Selection by mean nearest-neighbour distance among crystals of space group Imm2

The mean nearest-neighbour distance of 10 crystals of space group Imm2 is computed candidate by candidate at the PET-MAD-S 1.6 level in UPET until a value of 2.73 Å within 0.02 Å is obtained. Known values of the mean atomic mass are given for all candidates in the following table.

| candidate | mean atomic mass (u) |
|---|---|
| Al2Ga2InN5 | 37.83 |
| Hg5Te4S | 154.54 |
| Al5As3P2 | 42.16 |
| NaLi3AgBr2Cl3 | 41.78 |
| HfTaMoC3 | 81.90 |
| Mg4CdSe4S | 55.76 |
| Zn2HgSeS2 | 79.07 |
| Al2GaP3 | 36.10 |
| Ge4Sn | 81.85 |
| Mg2Pb3SeS4 | 87.74 |

Candidates are selected on the basis that, for crystals of space group Imm2, earlier results mostly link a higher mean atomic mass with a larger mean nearest-neighbour distance.

1. The search begins with HfTaMoC3, for which a mean nearest-neighbour distance of 2.21 Å is calculated.
2. A higher mean atomic mass is sought next because the value is too low, and Hg5Te4S, with a mean atomic mass of 154.54 u, gives 2.73 Å.

The target of 2.73 Å is thus met by this crystal, and no further candidates were examined.